**Selecting a crystal by mean nearest-neighbour distance among crystals of space group P4mm**

Question: which of the 12 crystals of space group P4mm has a mean nearest-neighbour distance of 2.57 Å, within 0.03 Å? The mean nearest-neighbour distance is calculated with SevenNet-0 in SevenNet, one candidate at a time. The mean atomic mass of each candidate is already known:

\begin{tabular}{lr}
\hline
candidate & mean atomic mass (u) \\
\hline
NaSnO3 & 37.9 \\
NiAgIr2 & 137.8 \\
Sr2SnPbO6 & 59.7 \\
Al5Ni3CuRh & 47.7 \\
LaAg2BiSe2O2 & 94.2 \\
Fe2Co3Cu2Pt7 & 127.2 \\
K3TaNb2O9 & 41.9 \\
Ca2ZrTiO6 & 31.5 \\
Al2NiCu2Ag & 57.9 \\
SmB5P & 33.6 \\
SrCaNbSnO6 & 43.5 \\
SrCaTiSnO6 & 39.0 \\
\hline
\end{tabular}

The choice is guided by earlier results for crystals of space group P4mm, in which those with a higher mean atomic mass mostly also have a larger mean nearest-neighbour distance.

First, Fe2Co3Cu2Pt7. Result: 2.65 Å. Too high. Next candidate, lower in mean atomic mass: LaAg2BiSe2O2 (94.2 u), with 2.57 Å. This crystal is the one sought, and the search ends.